Here is the question. At which strain along [1-100] under uniaxial stress does the mean nearest-neighbour distance of HfNbCN (R3m) reach 2.2242 Å, within 0.0020 Å? We answer it with r2SCAN calculations in VASP 6.6.1. There are runs at -3, -1.5, 0, +1.5 and +3 %. Those are the only settings we can use.

The first run is at -3 %. It gives 2.2118 Å. The value came out too low. What we know is that stretching a crystal usually moves its atoms apart. So -1.5 % is the sensible next step. It gives 2.2247 Å. This meets the target 2.2242 Å within the tolerance. No more runs are needed. Interpolating between the runs, exactly 2.2242 Å would come at about -1.56 %.